We look for the biaxial strain in its plane at which BiSbTe2Se (single layer) has a band gap of 0.72 eV, within 0.02 eV, using PBE in GPAW 26.7.0. The set of possible settings is limited to 0, +1, +2 and +4 %.

At +4 %, the first result is 0.36 eV. Starting from an extreme setting gave a value that is too low. That leaves settings on one side only, and the next run, with +2 %, gives 0.53 eV. A straight line through the two latest results hits the target at about -0.2 %. The closest setting is 0 %, with a result of 0.71 eV. That is within the tolerance, which ends the search after three runs.